**Search over biaxial strain in the (001) plane for a target strain normal to the plane of YSc4In3N8 (Pm)**

The aim was to find the biaxial strain in the (001) plane at which the strain normal to the plane of YSc4In3N8 (Pm) reached 0.853 %, within 0.090 %. This was determined by calculations with PBEsol in VASP 6.6.1. Only the settings -1.6, -0.8, +0.8 and +1.6 % were accessible to the calculations.

Starting at +1.6 %, the calculation gave a value of −0.870 %. The current value was too low, and because a crystal that is stretched in a plane usually gets thinner across it, the search turned to the side this implied. At −0.8 % the result was 0.439 %. From a linear estimate based on the last two runs, the target was expected at about −1.56 %. The next run, at −1.6 %, gave 0.882 %. This met the target of 0.853 % within the tolerance, and no further runs were made.